Sought: the pressure that gives AlW2N3 (Immm) a mean nearest-neighbour distance of 2.0068 Å, within 0.0020 Å. All runs were made with PBE in CP2K. No settings other than 0, 4, 8, 12 and 16 GPa were considered in the calculations.

The first run, at 4 GPa, gives 2.0295 Å.
The next run used 12 GPa, which gave 2.0144 Å. This setting was chosen on the side indicated by physics, since pressure usually brings the atoms closer together and the preceding value was too high.
A straight line through the last two runs reaches the target at about 16.0 GPa. The nearest available setting is 16 GPa, which gives 2.0074 Å.
This value lies within the tolerance, so the search was concluded after three runs.